Which biaxial strain in the (0001) plane brings the in-plane stress of MgGeN2 (R3m) to 4.41 GPa, give or take 0.50 GPa? The calculations below, done with PBE in VASP 6.6.1, settle it. Settings other than -1.5, -0.75, +0.75 and +1.5 % could not be run, so only those values are covered.

The first run, at −0.75 %, gives −2.40 GPa.

So far the result is too low, and more stretching needs more tensile stress. That points to +1.5 %, and running it gave 4.37 GPa.

That is within tolerance of the target, so the search stops here.